The aim is to find which of 10 crystals that contain cobalt has a mean nearest-neighbour distance of 2.451 Å, within 0.020 Å. The mean nearest-neighbour distance is calculated for one candidate at a time, with PET-OMat-S in UPET. Each candidate's mean atomic mass is already available. The values are given below.

| candidate | mean atomic mass (u) |
|---|---|
| FeCoB2 (I-4m2) | 34.1 |
| TiMnCo4Sn2 (P4/mmm) | 72.0 |
| AlCoAgSb (Pmn2_1) | 78.9 |
| Co4NiCu2Ir (P2/m) | 76.7 |
| Co2AsP (P-6m2) | 55.9 |
| ZrHfCo6B (P4mm) | 70.5 |
| LaYCo4Au4As4 (Pm) | 110.8 |
| Mn2GaCoN (P4/mmm) | 50.5 |
| Nb4CoP (P4/mcc) | 76.9 |
| Al2CoPt (P2_1) | 77.0 |

Earlier results for crystals that contain cobalt point to a relation between mean atomic mass and mean nearest-neighbour distance. A higher mean atomic mass mostly comes with a larger mean nearest-neighbour distance. The search is guided by this relation.

1. The search starts with FeCoB2, which gives 1.955 Å.
2. A result that is too low calls for a higher mean atomic mass. The candidate Al2CoPt has 77.0 u. It yields 2.449 Å.

This value is within the tolerance. The search thus ends after two runs with this crystal.